### The mean nearest-neighbour distance of crystals that contain gallium and a search for a target value

The task is to find which of 14 crystals that contain gallium comes to a mean nearest-neighbour distance of 2.433 Å, allowing 0.030 Å. The candidates are calculated with PET-OMAD-S+D3(BJ) in UPET, one at a time.

Before the search starts, the mean atomic mass of each candidate is known. The values are given below.

| candidate | structure | mean atomic mass (u) |
|---|---|---|
| AlGaInP3 | P1 | 50.74 |
| Ga4In4AsP7 | Pm | 64.37 |
| GaAlAs2 | P-4m2 | 61.64 |
| GaAg2BSe4 | I-4 | 76.52 |
| AlGaO3 | Cm | 28.94 |
| AlGa2P3 | I-4m2 | 43.23 |
| Al2Ga4P3N3 | C222 | 38.98 |
| GaAs | zinc blende | 72.32 |
| Al4GaP5 | Cm | 33.25 |
| Al2Ga4Sb3As3 | Cm | 76.91 |
| AlGa5P6 | Cm | 46.79 |
| Al4Ga2AsP5 | Cm | 39.76 |
| Al3GaIn2Sb2As4 | C2 | 76.96 |
| GaB3N4 | Imm2 | 19.77 |

Previous results for crystals that contain gallium indicate that the mean nearest-neighbour distance is mostly larger where the mean atomic mass is higher. This relation guided the search. For the first candidate, AlGaInP3, the calculated mean nearest-neighbour distance is 2.364 Å. This is too low, so the next candidate has a higher mean atomic mass: GaAlAs2, with 61.64 u. It gives 2.431 Å. With this value inside the tolerance, this crystal is the one that was looked for.